To find the strain along [001] under uniaxial stress at which ZrTi3O8 (P2) attains a volume per atom of 11.01 Å³, within 0.01 Å³, we performed a series of rigid-ion Morse calculations with LAMMPS. Since runs are possible only at -1.6, -0.8, 0, +0.8 and +1.6 %, the answer is restricted to these values.

At 0 %, the initial run gives 10.94 Å³. It is known that stretching a crystal usually gives it more volume. As the current result was too low, this pointed to +0.8 % as the next setting, and the run there gave 10.98 Å³.

A straight line through the last two results reaches the target at about +1.40 %. The nearest available setting is +1.6 %, which gives 11.01 Å³. This value lies within the tolerance, so the search was complete after three runs.